We want to find the biaxial strain in the (001) plane at which Ta3NbAs3P (C2) has a mean nearest-neighbour distance of 2.5633 Å, within 0.0005 Å. The runs are done with PET-MAD-S 1.6+D3(BJ) in UPET. Keep in mind that calculations are available only at 0, +0.8, +1.6 and +2.4 %, so the answer has to be one of these settings.

The first run, at 0 %, gives 2.5593 Å. So far the result is too low. Recall that stretching a crystal usually moves its atoms apart. Following that, we try +1.6 % next and obtain 2.5663 Å. Fitting a straight line to the last two results suggests +0.91 %. Rounding to the nearest available setting, we run +0.8 % and get 2.5632 Å. The result lies within the tolerance, and we are done.